**Finding the pressure that gives KLaZr2O6 (I-42m) a desired lattice parameter c**

For KLaZr2O6 (I-42m), the pressure is sought at which its lattice parameter c comes to 8.285 Å, within 0.002 Å, by means of LDA calculations performed with GPAW 26.7.0. Calculations are available only at 0, 1.5, 3 and 4.5 GPa, so the answer can be given only in terms of these settings.

A first calculation at 3 GPa gives a value of 8.268 Å.
The present value is too low. Given that pressure usually shortens the lattice parameters, the appropriate step is towards 1.5 GPa, and the run at that setting returned 8.284 Å.
This falls within the tolerance around the target of 8.285 Å, so the search closes after two runs.